### Biaxial strain in the (0001) plane needed for a given density in Li6BiSb (R-3m)

At which biaxial strain in the (0001) plane does the density of Li6BiSb (R-3m) reach 4.32 g/cm³, within 0.01 g/cm³? Calculations with PBEsol in VASP answer this. Calculations can be done for -0.5, 0, +0.5 and +1 % and for no other setting.

At 0 %, the first run yields 4.37 g/cm³.
The current value is too high. The next setting follows from physics, because stretching a crystal usually lowers its density. We choose +0.5 %. It yields 4.32 g/cm³.
The result lies within the tolerance. No further runs are needed.